## Search for a given Debye temperature among crystals of two elements

The search looked for a Debye temperature of 85 K, within 9 K, among 9 crystals of two elements. Each candidate was calculated in turn in SevenNet at the SevenNet-l3i5 level.

The mean atomic mass was already known for each candidate and is listed below.

| candidate | structure | mean atomic mass (u) |
|---|---|---|
| Co3Ni | Imm2 | 58.87 |
| Ga2Au | antifluorite | 112.14 |
| CoRh | Fd-3m | 80.92 |
| BN | wurtzite | 12.41 |
| FeW3 | Fm-3m | 151.84 |
| TiMo3 | Cmmm | 83.93 |
| AuPt | P4/mmm | 196.03 |
| CuRu3 | R-3m | 91.69 |
| AlNi | CsCl type | 42.84 |

The search was guided by a trend seen earlier for crystals of two elements: where the mean atomic mass was higher, the Debye temperature was mostly lower.

The first candidate was AlNi, whose Debye temperature came out as 405 K. A candidate with a higher mean atomic mass was needed because the result was too high. CoRh, with 80.92 u, gave 397 K. Since the value exceeded the target, the next candidate was Ga2Au, with a higher mean atomic mass of 112.14 u. Its result was 83 K. With this result the crystal sought was found, and no further candidates were calculated.